The question addressed here was at which biaxial strain in the (001) plane the volume per atom of Ti2Nb3VN6 (Cm) would equal 9.906 Å³ to within 0.020 Å³. It was answered with PET-OMat-S calculations in UPET 0.3.1. The grid of settings comprised -3, -2, -1 and 0 % only.

A first calculation was made at −2 % and gave 10.007 Å³. The run so far had given a value that was too high. The next setting, −3 %, was taken on the side indicated because stretching a crystal usually gives it more volume. It yielded 9.897 Å³.

This agreed with the target of 9.906 Å³ within the tolerance, and no more runs were needed after two runs. An interpolation of the results indicated that exactly 9.906 Å³ would be obtained at roughly −2.92 %.